Calculations with PBEsol+D3(BJ) in SIESTA are used to determine the pressure at which the mean nearest-neighbour distance of Zn2Al2O5 (P6_3/mmc) equals 1.872 Å, within a tolerance of 0.002 Å. Calculations can be carried out only at the following settings: 0, 4, 8 and 12 GPa.

The first run, at 0 GPa, gives 1.907 Å. It is known that pressure usually brings the atoms closer together. With the present value too high, the search therefore continues with 4 GPa, and the result is 1.894 Å. From the last two runs, a linear estimate gives about 10.8 GPa. The next run is made at 12 GPa, the setting closest to it, with the result 1.871 Å. With this value the target of 1.872 Å is met within the tolerance, and the search is finished.